The question here is at which biaxial strain in the (001) plane the minimum direct gap of CsSnI2Br (P4/mmm) reaches 0.507 eV, within 0.009 eV. Calculations with r2SCAN in VASP are used to answer it. Runs are possible at -1.5, -0.75, 0, +0.75 and +1.5 % and at no other setting.

The first run, at 0 %, gives 0.481 eV. Since the result is too low and the direction is not known from a single run, we try +0.75 %. This gives 0.524 eV. Since 0 % and +0.75 % are adjacent settings and their results enclose 0.507 eV without meeting the tolerance, no setting satisfies the search. The nearest result, 0.524 eV, belongs to +0.75 %. Linear interpolation between the two results suggests about +0.45 % for 0.507 eV.